The question is which of 9 crystals of space group P6_3cm reaches a net spin moment per atom of 0.26 μB, with a tolerance of 0.04 μB. Candidates are calculated individually with PBE in VASP 6.6.1.

For each candidate, the volume per atom from earlier calculations is given below.

```
candidate	volume per atom (Å³)
Mg2MnCo	16.09
Y2InFe	23.14
Mg2ScNi	18.60
Li8CoS6	17.80
Li8CoO6	9.57
Mg2MnNi	16.28
Mg8Fe3Sn	19.50
LuFeO3	12.03
Sc2ZnNi	17.60
```

The candidates are crystals of space group P6_3cm. For such crystals of space group P6_3cm, earlier results link a larger volume per atom with a smaller net spin moment per atom in most cases. The choice relies on this link. The search starts with Li8CoO6, which gives 0.33 μB. Above target. Next is LuFeO3, chosen for its larger volume per atom (12.03 Å³), with the result 0.83 μB. The value for LuFeO3 went the wrong way, which shows that volume per atom does not fully determine the result. The search continues. Since the value is above the target, a crystal with a larger volume per atom is chosen next. This is Li8CoS6 (17.80 Å³), which gives 0.29 μB. This crystal meets the target, which ends the search.